Selecting crystals of three elements by their maximum zone-centre phonon frequency without LO shift: a worked example

Which of 15 crystals of three elements has a maximum zone-centre phonon frequency without LO shift of 224.3 cm⁻¹, within 30.0 cm⁻¹? The maximum zone-centre phonon frequency without LO shift is calculated for one candidate at a time with PBE in VASP.

Earlier calculations give the volume per atom of each candidate, as listed below.

| candidate | structure | volume per atom (Å³) |
|---|---|---|
| Al3Ni2Rh | P4/mmm | 12.609 |
| GaAlN2 | R3m | 11.203 |
| HfPtSi | half-Heusler | 18.880 |
| Ga5BiSb4 | R3m | 30.695 |
| In5As4P | R3m | 28.980 |
| SiAs2O7 | P6_3/m | 13.445 |
| BaZrSe3 | P6_3/mmc | 29.239 |
| LaCuO2 | R-3m | 18.368 |
| YHF | half-Heusler | 13.272 |
| KAu3O2 | P-3m1 | 25.256 |
| InAg2Au | Heusler | 19.025 |
| HgZnTe2 | P6_3mc | 33.112 |
| NaSbO3 | R-3 | 13.612 |
| SrMgF4 | P4/mmm | 13.517 |
| LiMgP | P4/nmm | 18.916 |

To decide which candidate to try, we use what is known about crystals of three elements. Earlier results show that those with a larger volume per atom mostly have a lower maximum zone-centre phonon frequency without LO shift.

1. First, Al3Ni2Rh is calculated. The result is a maximum zone-centre phonon frequency without LO shift of 361.1 cm⁻¹.
2. The value exceeds the target, so a crystal with a larger volume per atom comes next. For LaCuO2, with 18.368 Å³, the result is 621.1 cm⁻¹.
3. For LaCuO2, the value went the wrong way, contrary to the rule of thumb. This shows that the volume per atom is not the only factor. We continue. To lower the result, we choose a larger volume per atom. The candidate BaZrSe3 (29.239 Å³) gives 287.2 cm⁻¹.
4. From the last two results, a straight line points to a volume per atom near 31.287 Å³. Ga5BiSb4 is nearest among those left, with 30.695 Å³, and gives 209.8 cm⁻¹.

This result is within the tolerance, so this is the crystal being sought.